Among 11 crystals that contain cadmium, one was sought whose transverse speed of sound came to 2.665 km/s, to within 0.040 km/s. The candidates were calculated one by one with LDA, using the unnamed code.

Previous calculations supplied the volume per atom of all candidates, which are set out in the following table.

\begin{tabular}{lrr}
\hline
candidate & structure & volume per atom (Å³) \\
\hline
CdO & wurtzite & 15.471 \\
Sc2CdSnO6 & P-6m2 & 12.639 \\
ZnCd3Te4 & P-43m & 31.315 \\
Zn2Cd2Te3Se & R3m & 28.553 \\
HfCd2SnO6 & C2/m & 12.021 \\
Zn3CdTe4 & P-43m & 28.357 \\
Al3Cd & P-6m2 & 17.097 \\
V2Cd2O7 & C2/m & 13.386 \\
Zn5CdS6 & P3m1 & 19.391 \\
ZnCd2Te2Se & Imm2 & 28.833 \\
CdTe & rock salt & 26.079 \\
\hline
\end{tabular}

Previous results had indicated that, among crystals that contain cadmium, a larger volume per atom usually meant a lower transverse speed of sound, and candidates were chosen with this in view.

The search began with ZnCd3Te4, which gave 1.693 km/s.

This was too low, so a crystal with a smaller volume per atom was taken next: V2Cd2O7, whose volume per atom was 13.386 Å³. It gave 2.417 km/s.

Too low a value led to HfCd2SnO6, whose volume per atom of 12.021 Å³ was smaller. The calculation gave 2.647 km/s.

This result met the target of 2.665 km/s within the tolerance, so the crystal sought had been identified after three runs.